Finding the pressure at which CdS (wurtzite) reaches a set maximum zone-centre phonon frequency without LO shift

This search varies the pressure for CdS (wurtzite). The target maximum zone-centre phonon frequency without LO shift is 282 cm⁻¹, within 1 cm⁻¹. Each run is a calculation with PBE in VASP 6.6.1. Calculations can be done at 0, 1, 2, 3 and 4 GPa and at no other setting.

The first run, at 1 GPa, gives 288 cm⁻¹. Too high. With one run, the way to go is unclear. The second run, at 2 GPa, gives 296 cm⁻¹. Drawing a straight line through the last two results points to about 0.2 GPa. The next run is at 0 GPa, the nearest possible. It gives 281 cm⁻¹. The target 282 cm⁻¹ is met within the tolerance. The search ends here.